## Search for the biaxial strain in the (001) plane that sets the density of AlCuAs2P2 (C2)

Using PET-MAD-S 1.6 in UPET 0.3.1, runs at several settings of the biaxial strain in the (001) plane are made until the density of AlCuAs2P2 (C2) lies within 0.005 g/cm³ of 4.455 g/cm³. Calculations are available only at -1.5, -1, -0.5 and 0 %.

We start at 0 %, which gives 4.351 g/cm³. The value so far is too low. Since stretching a crystal usually lowers its density, the next setting is -1 %, which gives 4.422 g/cm³. A linear estimate from the last two runs places the target near -1.46 %. The closest setting that can be run is -1.5 %, and it gives 4.457 g/cm³. The target value 4.455 g/cm³ is reached within the tolerance, which ends the search.

The complete sequence of runs described above is given in the following table.

```
strain (%)  density (g/cm³)
0                     4.351
-1                    4.422
-1.5                  4.457
```